Among 8 crystals of space group Ibam, we look for a band gap of 0.47 eV, within 0.10 eV. Calculations with PBE in Quantum ESPRESSO test the candidates one after another. Earlier calculations give the formation energy of each candidate. The table lists them.

```
candidate  formation energy (eV/atom)
CuAg3O2                         −0.10
Ba2SI2                          −1.96
Sr2SI2                          −1.88
Ba2ZnSb2                        −0.89
Sr2HgP2                         −0.76
Ba2SeI2                         −1.90
Sr2SCl2                         −2.26
ZnSiO3                          −2.23
```

The choice is guided by earlier results. In crystals of space group Ibam, a higher formation energy mostly comes with a smaller band gap.

Candidate one is CuAg3O2. Its calculated band gap is 0.00 eV. Below target, so the search turns to a lower formation energy. Sr2HgP2 has −0.76 eV/atom and gives 0.45 eV. This is within the tolerance. It is the crystal we were looking for.